The task is to find the biaxial strain in the (100) plane at which ZrNb2N3 (Immm) has an in-plane stress of 12.72 GPa, to within 1.00 GPa. The calculations use PBE in VASP 6.6.1. Keep in mind that runs are possible only at -2.4, -1.2, +1.2 and +2.4 %.

We begin with -1.2 %, which gives -6.94 GPa.

The value so far is too low. Since more stretching needs more tensile stress, the next run uses +1.2 %, which gives 6.44 GPa.

Drawing a straight line through the last two points, we expect the target at about +2.3 %. At +2.4 %, the nearest setting we can use, the result is 12.27 GPa.

With this, we are within the tolerance of the target, and no further runs are needed.